This entry looks for a work function of 4.433 eV, to within 0.050 eV, among 11 films that contain platinum, calculating one candidate at a time with PBEsol in GPAW. Mean nearest-neighbour distances for each candidate, from earlier calculations:

| candidate | crystal structure | film | mean nearest-neighbour distance (Å) |
|---|---|---|---|
| GaIn3Pt2(111) | – | 15 Å, Ga at the surface | 2.7103 |
| PdPtSiGe(100) | Pmn2_1 | 7.1 Å | 2.4048 |
| Cu2Pt(100) | P2_1/m | 8.9 Å | 2.4806 |
| YGaPt(10-10) | P-62m | 18.9 Å | 2.7242 |
| MnAl2Pt3(110) | – | 13 Å, Mn at the surface | 2.5834 |
| PdPt(10-10) | – | 9 Å, Pt at the surface | 2.6595 |
| Al3Pt2Ir5(110) | – | 11 Å, Pt at the surface | 2.5455 |
| NiPtGe2(010) | P2_1/m | 7.2 Å | 2.3667 |
| Ti2Al3Pt3(111) | – | 9 Å, Pt at the surface | 2.6295 |
| PtGe4(001) | P4/nbm | 9.7 Å | 2.5773 |
| PtSn(10-10) | – | 7 Å, Sn at the surface | 2.6765 |

Among films that contain platinum, a larger mean nearest-neighbour distance has mostly gone with a smaller work function in earlier results, so the choice is made with that in mind.

1. PtGe4(001) is calculated first and gives 4.625 eV.
2. Above target, so the next pick is Ti2Al3Pt3(111), whose mean nearest-neighbour distance, 2.6295 Å, is larger. Result: 4.457 eV.

Found it. This crystal meets the tolerance after two runs.